# Finding the isotropic strain that gives WSi2 (I4/mmm) its wanted pressure

For WSi2 (I4/mmm), we search for the isotropic strain that brings the pressure to 57 GPa, within 4 GPa. Each run uses r2SCAN in the unnamed code. Only the settings -5.62, -1.42, +1.31 and +2.24 % are available for a run, and the search stays within them.

A first run at -1.42 % returns 11 GPa. The current result is too low. Since compressing the lattice raises the pressure, the next run moves to -5.62 %, which gives 59 GPa. The search ends here, since the result matches 57 GPa within the tolerance.